**Screening crystals of space group Pmc2_1 that contain oxygen for a target minimum direct gap**

We search 10 crystals of space group Pmc2_1 that contain oxygen for a crystal with a minimum direct gap of 1.17 eV, accepting deviations up to 0.10 eV. Each candidate is calculated separately with PBEsol in VASP 6.6.1.

Values of the volume per atom from earlier calculations are available for all candidates and are listed below.

| candidate | volume per atom (Å³) |
|---|---|
| TiSiO4 | 18.74 |
| ZrTiO4 | 18.47 |
| ZnCdSnO4 | 11.93 |
| ZnCdGeO4 | 10.66 |
| ZnGaNO | 11.65 |
| ZrSiO4 | 17.14 |
| ZnCdSiO4 | 9.98 |
| MgZn3O4 | 11.86 |
| MgZnO2 | 11.85 |
| HgSnH2O4 | 10.93 |

The choice of candidate follows a trend seen in earlier results for crystals of space group Pmc2_1 that contain oxygen: where the volume per atom is larger, the minimum direct gap is mostly larger as well.

We begin with TiSiO4, and the calculation gives 3.74 eV. Because the last result is too high, we move to MgZn3O4, whose volume per atom of 11.86 Å³ is smaller. The calculation yields 1.21 eV. Since the value falls inside the tolerance, the search ends here with this crystal as the one sought.